## Control of the band gap of CdSe (wurtzite) by the thickness of a film with (10-10) faces

We ask at which thickness of a film with (10-10) faces the band gap of CdSe (wurtzite) reaches 1.10 eV within 0.04 eV, and answer this with LDA calculations in PySCF. We compute this quantity only at 3.7, 7.4, 11.1 and 14.8 Å.

The first run, at 3.7 Å, gives 1.78 eV.

The search starts at one end of the range, where the value turns out too high. The remaining settings all lie on one side, and the run with 7.4 Å returns 1.31 eV.

Since the step points in the right direction but is too small, the next run is at 14.8 Å. It yields 0.98 eV.

With the target between the values at 7.4 Å and 14.8 Å, the next run goes to 11.1 Å. It yields 1.12 eV.

This result lies within the tolerance, and the search ends.